Adjusting biaxial strain in the (001) plane to reach a chosen birefringence for CsRbICl (P4mm)

We want the biaxial strain in the (001) plane that brings the birefringence of CsRbICl (P4mm) to -0.0180, give or take 0.0010. Calculations with PBEsol, run in VASP, are used to find it. The set-up allows -3.6, -2.4, -1.2 and 0 % only, so any answer has to come from one of these.

We begin at 0 %, which gives -0.0099. Value too high on the first run, at the limit of the range. With only one side left to try, -1.2 % is the obvious next step. It returns -0.0186. That is near enough to -0.0180. Search finished after two runs. If one interpolates between the runs, the setting for exactly -0.0180 comes out near -1.12 %.